# Search among crystals that contain zinc for a target band gap

Calculations with PBEsol in GPAW 26.7.0 are made for one candidate at a time, to find which of 10 crystals that contain zinc has a band gap of 1.23 eV within 0.06 eV.

The table below lists the mean nearest-neighbour distance of the candidates as known from earlier calculations.

| candidate | mean nearest-neighbour distance (Å) |
|---|---|
| Zn3SiGe2C3S3 (P31c) | 2.05 |
| MnZnCdSe3 (Imm2) | 2.50 |
| ZnCd2S3 (C2) | 2.39 |
| MgZnCd2Se4 (P3m1) | 2.54 |
| Zn3CdTe4 (Pm) | 2.64 |
| Zn2CdTe3 (P3m1) | 2.65 |
| K3ZnH5 (I4/mcm) | 2.12 |
| RbZn2AsSe (I-4m2) | 2.56 |
| YZnPt (I4mm) | 2.79 |
| ZnCu2GeTe3Se (P1) | 2.46 |

It is known from earlier results for crystals that contain zinc that the band gap is mostly smaller when the mean nearest-neighbour distance is larger. The search is directed accordingly.

The first candidate is ZnCu2GeTe3Se, for which a band gap of 0.00 eV is obtained. The result falls short of the target, and a candidate with a smaller mean nearest-neighbour distance is therefore chosen, namely Zn3SiGe2C3S3 (2.05 Å). It yields 1.38 eV. With a straight line through the last two results, the target is placed at a mean nearest-neighbour distance of about 2.09 Å. Of the candidates left, K3ZnH5 is nearest, at 2.12 Å, and the result is 3.52 eV. For K3ZnH5, the value departs from the target against expectation. Evidently more than the mean nearest-neighbour distance matters, and further candidates are calculated. Since the target has been exceeded, ZnCd2S3 is chosen for its larger mean nearest-neighbour distance of 2.39 Å, and it gives 1.24 eV. This crystal is therefore the one sought, and the search is ended.